Pressure and the shortest interatomic distance of GaSb (zinc blende)

For GaSb (zinc blende), the pressure is sought at which the shortest interatomic distance equals 2.672 Å, with a tolerance of 0.007 Å. The values are obtained from calculations with r2SCAN in the unnamed code. For this purpose, computations are limited to the values -2, -1, 0, 0.7, 1.8, 4.2, 9, 18, 30, 45 and 60 GPa.

The starting point is 0 GPa, which gives 2.655 Å. It is known that pressure usually brings the atoms closer together. As the value at this stage is too low, the search proceeds to −1 GPa, which gives 2.673 Å.

This value lies within the tolerance, and the search concludes. The exact target of 2.672 Å would, according to interpolation between the runs, be attained at about −0.944 GPa.